Here, PET-OMAD-S calculations in UPET locate the strain along [1-100] under uniaxial stress that gives BN (wurtzite) a mean nearest-neighbour distance of 1.533 Å to within 0.002 Å. Only the settings -2.4, -1.2, 0, +1.2 and +2.4 % are available for this search.

A first run at 0 % returns 1.559 Å. The value so far is too high. Since stretching a crystal usually moves its atoms apart, the search moves to -2.4 %, which gives 1.533 Å. The value falls within the tolerance of the target, which ends the search.